Determination of the biaxial strain in the (010) plane at which GeSnO4 (Cmmm) attains a given volume per atom

The volume per atom of GeSnO4 (Cmmm) is to be brought to 11.20 Å³, with a tolerance of 0.05 Å³, by varying the biaxial strain in the (010) plane. All values are obtained from rigid-ion Morse calculations in LAMMPS 22 Jul 2025. Calculations can be carried out at the following settings only: -3, -1.5, 0, +1.5 and +3 %.

The search is begun at 0 %, where 10.64 Å³ is found. It is known that stretching a crystal usually gives it more volume. With the current value too low, the setting is therefore moved to +3 %, and 11.17 Å³ is obtained. The target of 11.20 Å³ is thus met within the tolerance, and the search is complete after two runs.